## Finding a crystal with a chosen surface energy among films that contain tellurium

The task is to find a crystal with a surface energy of 0.25 J/m² among 9 films that contain tellurium. A result within 0.01 J/m² counts. We run MACE-MPA-0+D3(BJ) in MACE, one candidate at a time.

Each candidate's mean nearest-neighbour distance is known from earlier calculations. The table lists them.

```
candidate,crystal structure,film,mean nearest-neighbour distance (Å)
GaInTeS(100),Pmn2_1,6.1 Å,2.569
ZnCdTe2(010),Cm,11.1 Å,2.675
Cd4Te2SeS(010),Cm,6.6 Å,2.617
Cd2TeSe(11-20),R3m,4.5 Å,2.652
BaTeS2(100),P-42_1m,7.2 Å,2.647
ZnTe(110),zinc blende,8.7 Å,2.615
RbAuTe(001),Pmma,21.6 Å,2.966
MgCdTe2(11-20),P3m1,7.0 Å,2.769
Mg4Te3Se(11-20),P3m1,4.5 Å,2.642
```

We can use a trend seen in films that contain tellurium. Those with a larger mean nearest-neighbour distance mostly have a lower surface energy. We start with ZnTe(110). The result is 0.40 J/m². Above the target, so the next candidate should have a larger mean nearest-neighbour distance. MgCdTe2(11-20), at 2.769 Å, gives 0.38 J/m². Too high, so the next pick has a larger mean nearest-neighbour distance. That is RbAuTe(001), at 2.966 Å, and it comes out at 0.25 J/m². So this is the crystal that matches the target of 0.25 J/m². The search ends.